A band gap of 0.34 eV, within 0.08 eV, is sought among 11 crystals that contain selenium. Candidates are calculated one after another with WC in Elk. The crystal structures had been relaxed with PBE before these calculations.

The mean atomic mass is already available for each candidate. It is shown in the table.

| candidate | structure | mean atomic mass (u) |
|---|---|---|
| ZnCdSe2 | P3m1 | 83.9 |
| HfSe2 | fluorite | 112.1 |
| Mg4Se3S | Pm-3m | 45.8 |
| CdSe | zinc blende | 95.7 |
| Cd4Se3S | P-43m | 89.8 |
| SnPbSe2 | R-3m | 121.0 |
| BeSe | wurtzite | 44.0 |
| MgCdSe2 | P3m1 | 73.7 |
| HgSnSe2 | R-3m | 119.3 |
| CaHgGeSe3 | P-6 | 91.7 |
| ZnCdHgSe3 | P3m1 | 102.5 |

For crystals that contain selenium, earlier results link a higher mean atomic mass with a smaller band gap in most cases. The choice of the next candidate followed this rule.

The search starts with Mg4Se3S. The result is 1.88 eV. The result is too high. The next crystal, ZnCdSe2, has a higher mean atomic mass of 83.9 u. It yields 0.47 eV. From the last two results, a linear estimate gives a mean atomic mass of about 87.4 u. The next candidate is Cd4Se3S, with 89.8 u. It gives 0.44 eV. The last two results define a straight line. It reaches the target near a mean atomic mass of 109.5 u. HfSe2, with 112.1 u, is closest. It yields 0.00 eV. By a linear estimate, the target lies at a mean atomic mass of about 94.9 u. The nearest candidate left is CdSe (95.7 u). It gives 0.33 eV. This is the crystal that was looked for. No further crystals were checked.